PBE calculations with SIESTA locate the biaxial strain in the (001) plane giving SiO2 (rutile) a minimum direct gap of 5.31 eV (tolerance 0.03 eV). The accessible settings are restricted to -3, -2, -1 and 0 %.

The first run, at −2 %, gives 5.13 eV. Since the result is too low and a single run fixes no direction, 0 % is tried next and gives 4.78 eV. The last two results, joined by a straight line, meet the target near −3.0 %. At −3 %, the closest available setting, the value is 5.30 eV. This satisfies the tolerance, and the search is complete after three runs.

Runs are summarized below in the sequence in which they were carried out.

```
strain (%)  minimum direct gap (eV)
−2                             5.13
0                              4.78
−3                             5.30
```